The pressure at which NaN3 (C2/m) reaches a target density

We sought the pressure at which the density of NaN3 (C2/m) reaches 2.29 g/cm³, within 0.02 g/cm³, using PBEsol calculations in Quantum ESPRESSO. Calculations are available only at 0, 1.5, 3, 4.5 and 6 GPa.

The first run, at 0 GPa, gave 1.86 g/cm³. So far the result is too low. It is known that pressure raises the density. The search therefore moves to 3 GPa. There the value is 2.13 g/cm³. A straight line through the last two runs reaches the target at about 4.8 GPa. The nearest available setting is 4.5 GPa, which gave 2.22 g/cm³. A linear estimate from the last two runs places the target near 5.7 GPa. We used the nearest available setting, 6 GPa, and obtained 2.29 g/cm³. This lies within the tolerance of the target value. No further runs are needed.